## TeSe5 (C2): lattice parameter a controlled by pressure

The lattice parameter a of TeSe5 (C2) is to be brought to 6.94 Å, within 0.04 Å, by varying the pressure. Each run is a PBE calculation in CP2K 2026.2. Only the settings 0, 1.5, 3 and 4.5 GPa are available for runs.

A first run at 1.5 GPa yields 7.30 Å. The result so far is too high. As pressure usually shortens the lattice parameters, the search moves to 3 GPa, which yields 7.09 Å. A linear estimate from the last two runs gives about 4.1 GPa. The next run uses the nearest setting, 4.5 GPa, and gives 6.95 Å. This matches the target of 6.94 Å within the tolerance, so the search ends after three runs.